The task: find the strain along [110] under uniaxial stress that gives ZrHfO4 (P-4m2) a band gap of 4.10 eV, within 0.02 eV. We calculate with PBE in CP2K. The crystal structures come from an earlier relaxation with PBEsol. Our data set gives results at 0, +1, +2 and +3 % only.

At 0 % the calculation gives 4.38 eV. The first run used a setting at one end of the range and gave a value that is too high. Only settings on one side remain. The next run therefore uses +2 %, which gives 4.17 eV. The last two runs give a linear estimate of about +2.7 %. We choose +3 %, the closest setting, and find 4.05 eV. The target of 4.10 eV sits between the results of +2 % and +3 %, two adjacent settings. Neither is close enough. So the search stops here. The nearer one is +3 %, which gives 4.05 eV. A straight line between them meets the target at about +2.6 %.

Here are all the runs in order.

| strain (%) | band gap (eV) |
|---|---|
| 0 | 4.38 |
| 2 | 4.17 |
| 3 | 4.05 |